Finding a crystal with a set elastic constant C13 among crystals of space group P-62m

Task: among 17 crystals of space group P-62m, find one with an elastic constant C13 of 90.5 GPa ± 7.0 GPa. Each candidate is calculated separately with PET-OMAD-S in UPET.

For every candidate, the volume per atom is already available from previous calculations and is listed below.

| candidate | volume per atom (Å³) |
|---|---|
| TaNb5N6 | 10.4 |
| PdWGe | 14.9 |
| Ta6Si2B | 15.1 |
| ZrTa2N3 | 11.6 |
| PdMoGe | 14.8 |
| TaMoSi | 15.0 |
| Re3As2S3 | 15.7 |
| YGaGe | 20.2 |
| CsKS2 | 34.2 |
| Hf3Bi2S3 | 23.3 |
| BaBr2 | 32.7 |
| Hf3Sb2S3 | 22.2 |
| Pt6Si2Ge | 14.6 |
| CaLiAs | 20.3 |
| Hf3As2S3 | 19.8 |
| Rh5Mo | 13.7 |
| Re3S3N2 | 12.4 |

Earlier results for crystals of space group P-62m show that those with a larger volume per atom mostly have a lower elastic constant C13. This guides the choice of candidates. Starting with PdMoGe, the elastic constant C13 comes out at 171.4 GPa. The result is above the target. We move to a larger volume per atom and take Hf3Sb2S3 (22.2 Å³), which gives 50.9 GPa. The linear estimate is a volume per atom of about 19.8 Å³. Of the remaining candidates, Hf3As2S3 comes closest with 19.8 Å³, and it gives 33.0 GPa. With Hf3As2S3 the result moved the wrong way, which shows that the volume per atom does not account for everything. Since that is too low, PdWGe, with a smaller volume per atom of 14.9 Å³, is next. Result: 191.1 GPa. Too high, so next comes a crystal with a larger volume per atom: Re3As2S3, at 15.7 Å³. It gives 96.2 GPa. The crystal fits the target 90.5 GPa. The search is finished.